Which of 11 crystals of four elements has a minimum direct gap of 0.91 eV, within 0.03 eV? To answer this, the minimum direct gap is computed for each candidate in turn, with r2SCAN in GPAW. Before these calculations, the structures had been relaxed with rev-vdW-DF2.

The mean atomic mass of each candidate is already known and is listed below.

```
candidate,structure,mean atomic mass (u)
Pb8Te2Se5S,Pm,146
GeBiSb3Te7,P3m1,128
InGe2BiTe5,P3m1,123
WSiBi2O8,Pm,63
WMo3Se7S,P3m1,88
WMoTe2Se2,Cm,115
WMoTeSe3,P3m1,107
Sn4Te2SeS,Pm,105
CdSnSeS,R3m,86
W3MoTe2Se6,P-6m2,115
YGe2SbTe5,P3m1,110
```

For crystals of four elements, a higher mean atomic mass has in earlier results usually been accompanied by a smaller minimum direct gap. The next candidate was selected accordingly.

1. Starting with Pb8Te2Se5S, the calculated value is 0.45 eV.
2. The value falls short of the target. The next candidate therefore has a lower mean atomic mass: InGe2BiTe5, at 123 u, which gives 0.75 eV.
3. A linear estimate from the last two results places the target near a mean atomic mass of 111 u. The closest remaining candidate is YGe2SbTe5 (110 u), which gives 0.50 eV.
4. The calculation for YGe2SbTe5 moved the result away from the target, in contradiction to the rule of thumb. The mean atomic mass alone does not decide the outcome, and further candidates are calculated. To raise the result, a candidate with a lower mean atomic mass is selected: WMo3Se7S (88 u), giving 0.99 eV.
5. To lower the result, a candidate with a higher mean atomic mass is selected: Sn4Te2SeS (105 u), giving 0.90 eV.

As the result lies within the tolerance, the search ended with this crystal.